# Matching a target band gap among films that contain phosphorus

The aim is to find, among 13 films that contain phosphorus, a crystal with a band gap of 0.74 eV within 0.08 eV. Candidates are calculated one after another with PBE in VASP 6.6.1. The mean nearest-neighbour distance of each candidate is known from earlier calculations and is listed below.

| candidate | crystal structure | film | mean nearest-neighbour distance (Å) |
|---|---|---|---|
| Ga2In3AsP4(11-20) | R3m | 4.1 Å | 2.41 |
| HgSnPN(11-20) | P3m1 | 7.9 Å | 2.19 |
| Cs2ZrAsP(100) | Immm | 5.2 Å | 2.89 |
| Al3SbAsP(010) | Imm2 | 6.2 Å | 2.46 |
| Al3Sb2P(100) | I-4m2 | 8.5 Å | 2.52 |
| Nb2AsP(010) | Imm2 | 5.1 Å | 2.52 |
| Al5As4P(11-20) | R3m | 8.0 Å | 2.42 |
| InSb2P3(11-20) | P-6m2 | 7.0 Å | 2.52 |
| Al2InAs2P(100) | Imm2 | 4.1 Å | 2.40 |
| In3SbP2(10-10) | – | 10 Å, Sb at the surface | 2.80 |
| GaAlP2(11-20) | R3m | 3.9 Å | 2.30 |
| Al2SbP(010) | Cm | 6.2 Å | 2.44 |
| Al4GaP5(100) | I-4 | 4.4 Å | 2.31 |

Among films that contain phosphorus, a larger mean nearest-neighbour distance mostly goes with a smaller band gap, according to earlier results. The search uses this to choose the next candidate. First in line is In3SbP2(10-10), with a calculated value of 0.00 eV. The value falls short of the target, so the next choice is Al3Sb2P(100), whose mean nearest-neighbour distance is smaller at 2.52 Å. Its result is 0.68 eV. That matches the target of 0.74 eV, so this is the crystal that was sought.